## Looking through crystals that contain hafnium for a target elastic constant C33

We look for a crystal among 14 crystals that contain hafnium whose elastic constant C33 is 80 GPa, within 20 GPa. The elastic constant C33 is calculated with PET-OMat-S, using UPET 0.3.1, for one candidate after the other. The table below collects the formation energy of the candidates, taken from earlier calculations.

| candidate | formation energy (eV/atom) |
|---|---|
| ZrHfNbN3 (P3m1) | -1.5370 |
| SrHfBi2Sb4 (P4/mmm) | -0.1833 |
| Hf3Nb3CN5 (P3m1) | -1.2981 |
| ZrHfSiGeS2 (P-4m2) | -1.1429 |
| Hf5SiN8 (R-3m) | -1.4464 |
| HfV2WN4 (P3m1) | -0.9853 |
| Hf2TiNb2C5 (I4mm) | -0.7906 |
| Hf3Co3SiGe2 (P-6) | -0.6827 |
| Hf3C2N (I4/mmm) | -1.3332 |
| Zr2Hf2C3N (R-3m) | -1.2153 |
| HfWN2 (P-3m1) | -0.8038 |
| SrHfSb6 (P4/mmm) | -0.1890 |
| HfCdBi2 (R-3m) | 0.0167 |
| ZrHfSiC (P4/mmm) | -0.3880 |

For crystals that contain hafnium, a higher formation energy has mostly gone together with a lower elastic constant C33 in earlier results, and this helps us decide which candidate to try. We begin with Hf5SiN8. Its elastic constant C33 comes out as 329 GPa. Since the result is above the target, we look for a higher formation energy. HfWN2, at -0.8038 eV/atom, gives 653 GPa. Here the rule of thumb fails: the result for HfWN2 lies further from the target. Other things besides the formation energy matter, and we go on. Since the result is above the target, we look for a higher formation energy. HfCdBi2, at 0.0167 eV/atom, gives 36 GPa. The linear estimate from the last two results is a formation energy of about -0.0418 eV/atom. The closest remaining candidate is SrHfBi2Sb4, with -0.1833 eV/atom, and it yields 70 GPa. Since this is close enough to 80 GPa, we have found the crystal and stop here after four runs.